# Finding the right pressure for a target volume per atom in Cd5HgSe6 (P-3m1)

My question here is simple: what pressure brings the volume per atom of Cd5HgSe6 (P-3m1) to 22.204 Å³, give or take 0.030 Å³? To find out, I ran PBEsol calculations in GPAW. I could only run the calculations at 0, 0.5, 1 and 2 GPa, so the answer has to come from those settings.

My first run, at 0 GPa, gives 22.359 Å³.

So far the value was too high. It is well established that pressure lowers the volume per atom, so the next setting to try was 0.5 GPa, and it gave 22.207 Å³.

Since this is within the tolerance, there was no need for another run.